Goal: find the biaxial strain in the (100) plane at which Ti2SiGe (Pmmm) has a mean nearest-neighbour distance of 2.6367 Å (±0.0004 Å). All runs used PBE in the unnamed plane-wave code. Runs are only available at -2.4, -1.2, 0, +1.2 and +2.4 %.

First run at +1.2 %, result 2.6400 Å. The value is too high, and since stretching a crystal usually moves its atoms apart, the next run uses -1.2 %. It gives 2.6344 Å. A linear estimate from the last two runs points to about -0.2 %, so I ran the nearest setting, 0 %: 2.6367 Å. That is within the tolerance, so the search stops here.

The table lists every run from above in the order it was made.

```
strain (%)  mean nearest-neighbour distance (Å)
1.2                                      2.6400
-1.2                                     2.6344
0                                        2.6367
```